Selecting one of the crystals of space group P3m1 that contain phosphorus by its Young's modulus

We want a crystal among 10 crystals of space group P3m1 that contain phosphorus whose Young's modulus is 91.4 GPa to within 4.0 GPa. Each candidate is calculated separately with PET-OMAD-S in UPET 0.3.1. From earlier calculations, the candidates have the following formation energies:

```
candidate   formation energy (eV/atom)
Al5BPN5                          −1.26
AlGa5In2P8                       −0.34
Ga5InP6                          −0.35
Ga3SbP2                          −0.25
Al6As5P                          −0.45
Al3Ga2BP6                        −0.34
AlIn3Sb3P                        −0.08
Ga3P2N                           −0.26
Al2GaPN2                         −0.64
Mg2CuAsP                         −0.36
```

Earlier results for crystals of space group P3m1 that contain phosphorus show that those with a higher formation energy mostly have a lower Young's modulus. This guides the choice. We begin with AlGa5In2P8. Its Young's modulus comes out as 98.5 GPa. The result lies above the target. A crystal with a higher formation energy comes next, Ga3P2N (−0.26 eV/atom), and gives 125.2 GPa. Ga3P2N goes against the rule of thumb, since its result lies further from the target. The formation energy alone does not decide the outcome. To bring the value down, the next choice has a higher formation energy: AlIn3Sb3P, with −0.08 eV/atom, giving 57.4 GPa. By a linear estimate, the target corresponds to a formation energy of about −0.17 eV/atom. The next candidate is Ga3SbP2, nearest at −0.25 eV/atom, which gives 90.4 GPa. This is the crystal the search was looking for. It took four runs.